Tuning the density of ScTaH2 (Pmmm) through the biaxial strain in the (001) plane

Our question concerns ScTaH2 (Pmmm): what biaxial strain in the (001) plane brings its density to 8.333 g/cm³, give or take 0.010 g/cm³? To find out, we run PET-OMat-S calculations in UPET 0.3.1. For this task, the runs have been set up at -1.5, -0.75, 0, +0.75 and +1.5 % and at no other settings.

At 0 %, where we start, the calculation gives 8.261 g/cm³. Since the value is too low and stretching a crystal usually lowers its density, there is no need to test settings on the other side. The next run, at −1.5 %, produces 8.399 g/cm³. Fitting a straight line through the last two runs, we expect the target at about −0.78 %, so the next run is at −0.75 %, the nearest possible setting. It gives 8.328 g/cm³. This result is within the tolerance, which completes the search.